In-plane stress of PdIr (R-3m) as a function of biaxial strain in the (0001) plane

This section describes a search for the biaxial strain in the (0001) plane that brings the in-plane stress of PdIr (R-3m) to -6.96 GPa, within a tolerance of 1.00 GPa. All runs used PBE in SIESTA 5.4.2. The setting can take only the values -2.4, -1.2, +1.2 and +2.4 %, and no other values were available for the calculations.

The search begins at -2.4 %, with a result of -14.40 GPa.

Our value is too low. We know that more stretching needs more tensile stress, so the next setting to try is +1.2 %, and it yields 5.59 GPa.

The linear estimate based on the last two runs is about -1.1 %. At -1.2 %, the nearest setting available, the result is -6.85 GPa.

This is within the tolerance of the target, and the search ends here.